The aim is to find, among 10 crystals that contain gallium, one with a band gap of 1.32 eV, within 0.06 eV. Candidates are calculated one by one with HSE06@PBE in GPAW. All geometries come from an earlier relaxation with PBEsol.

For every candidate the mean atomic mass is known in advance:

| candidate | structure | mean atomic mass (u) |
|---|---|---|
| Al2Ga3P5 | Imm2 | 41.80 |
| AlGa5As6 | Cm | 68.76 |
| NaLiGa2Se4 | C222_1 | 60.66 |
| Al2GaInN4 | P4/mmm | 36.82 |
| AlGa5Sb6 | R3 | 92.18 |
| CsRbGa2BrCl5 | Imm2 | 61.50 |
| Ga2InAsP2 | Imm2 | 65.19 |
| MgGaInSnN4 | Pm | 47.95 |
| Ga2CdO4 | R3m | 45.12 |
| AlGa2P3 | I-4m2 | 43.23 |

The choice is guided by earlier results for crystals that contain gallium: where the mean atomic mass is higher, the band gap is mostly smaller.

Starting with Al2GaInN4 gives 2.38 eV.

The result exceeds the target, so a crystal with a higher mean atomic mass follows. CsRbGa2BrCl5, with 61.50 u, gives 1.86 eV.

By a straight line through the two latest results, the target lies near a mean atomic mass of 87.13 u. AlGa5Sb6, at 92.18 u, is nearest and gives 0.69 eV.

The last result is too low. A lower mean atomic mass points to AlGa5As6 (68.76 u), which gives 1.34 eV.

The result lies within the tolerance, so this is the crystal being sought.